The search determines the strain along [0001] under uniaxial stress at which the maximum atomic spin moment of CoIr2Ru2 (R3m) reaches 1.351 μB to within 0.009 μB, using BLYP calculations in SIESTA. The calculations use structures relaxed earlier with PBEsol. Results are available solely for 0, +1.5, +3 and +4.5 %.

The first run, at 0 %, gives 1.288 μB. With the first run at the end of the range already too low, the remaining candidates lie on one side. Of these, +3 % comes next and gives 1.409 μB. A straight line through the last two runs reaches the target at about +1.6 %, and the nearest available setting, +1.5 %, gives 1.346 μB. As this lies within the tolerance, no further runs are needed. The search took three runs.